The objective is to find, among 12 crystals of space group P4/mmm, a crystal whose effective hole mass is 0.783 mₑ within 0.050 mₑ. Each candidate is calculated separately with PBE in VASP 6.6.1.

Earlier calculations provide the minimum direct gap for each candidate. These values are given in the following table.

```
candidate,minimum direct gap (eV)
LuScAl2O6,2.084
Sr3Zr2SnO9,3.054
YSc2GaN4,0.298
K2SnPbI6,0.817
RbPbI2Br,1.486
CsRbAu2,1.757
SrSi2PbO6,3.127
HfAl2SnO6,2.237
NbAlSn2O6,0.593
Mg2TiSnO6,2.019
LuYGa2O6,3.009
Sr3Hf2SnO9,3.123
```

For crystals of space group P4/mmm, earlier results indicate that the effective hole mass is mostly larger where the minimum direct gap is larger. This trend is used to select the next candidate. Starting with HfAl2SnO6, the calculation yields an effective hole mass of 0.389 mₑ. To raise the result, the next crystal has a larger minimum direct gap: Sr3Zr2SnO9, at 3.054 eV. Its calculation gives 1.372 mₑ. To lower the result, the next crystal has a smaller minimum direct gap: LuYGa2O6, at 3.009 eV. Its calculation gives 0.797 mₑ. The crystal sought has thus been found after three runs.